We look for a crystal among 13 tantalum-doped crystals with a substitution energy of 0.330 eV. A result within 0.070 eV counts. Each candidate is calculated on its own with PBEsol in the unnamed plane-wave code.

For each candidate, the change in volume per atom is already known from earlier calculations. The table shows these values.

| candidate | crystal structure | defect | change in volume (%) |
|---|---|---|---|
| Zr2Ti3 | Cm | Ta-doped, cell of 30 atoms | 0.12 |
| TiCo3 | Cu3Au type | Ta-doped, cell of 32 atoms | 0.66 |
| Sc | fcc | Ta-doped, cell of 27 atoms | -1.58 |
| TiIr3 | Cu3Au type | Ta-doped, cell of 32 atoms | 0.53 |
| Ti2FeCuO6 | R3 | Ta-doped, cell of 40 atoms | 1.54 |
| Bi2SeO2 | I4/mmm | Ta-doped, cell of 25 atoms | 3.74 |
| MgGeAs2 | I-42d | Ta-doped, cell of 32 atoms | 0.75 |
| Zr2AlRh4Pb | R-3m | Ta-doped, cell of 32 atoms | -0.35 |
| Ti2CuAuSi4 | P-4m2 | Ta-doped, cell of 32 atoms | 0.42 |
| TiWSiGe | Pmm2 | Ta-doped, cell of 32 atoms | 0.64 |
| ThSc3As4 | Pm-3m | Ta-doped, cell of 32 atoms | -3.99 |
| Ru | hcp | Ta-doped, cell of 36 atoms | 0.85 |
| Zr3HfO8 | I-42m | Ta-doped, cell of 48 atoms | -0.34 |

Earlier results for tantalum-doped crystals show a trend. Those with a larger change in volume per atom mostly have a lower substitution energy. I used this to choose the next candidate.

1. First we calculate Ta-doped MgGeAs2. It gives 1.062 eV.
2. This is too high. So we pick a crystal with a larger change in volume per atom: Ta-doped Ti2FeCuO6, with 1.54 %. It gives 0.388 eV.

This result is within the tolerance, so the search is over. This is the crystal we wanted.